## Which biaxial strain in the (001) plane brings the density of HfO2 (I4_1/amd) to its target value

At what biaxial strain in the (001) plane does the density of HfO2 (I4_1/amd) come to 8.36 g/cm³, within 0.01 g/cm³? To answer this, we ran calculations with PBE in VASP at a sequence of settings. Our runs are restricted to -3, -2, -1 and 0 %, which means any answer must come from among these points.

We began at 0 % and obtained 8.24 g/cm³. The value obtained so far was too low, and since stretching a crystal usually lowers its density, the search moved to −1 %, which gave 8.30 g/cm³.

The last two runs, joined by a straight line, point to about −2.0 %. At −2 %, the nearest setting we could use, the calculation gave 8.36 g/cm³. Since this is within the tolerance, the search was complete.